This search looks for the share of Se replaced by S that brings the density of BeSe (zinc blende) to 3.5 g/cm³. A deviation of up to 0.1 g/cm³ is accepted. All runs use PET-OMAD-S in UPET. Runs were possible only at the settings 0, 25, 50, 75 and 100 %.

A first calculation at 25 % returns 3.9 g/cm³.

The result is above the target. With only one point, the direction is unknown. A run at 50 % gives 3.5 g/cm³. The result is within the tolerance. No further runs are needed.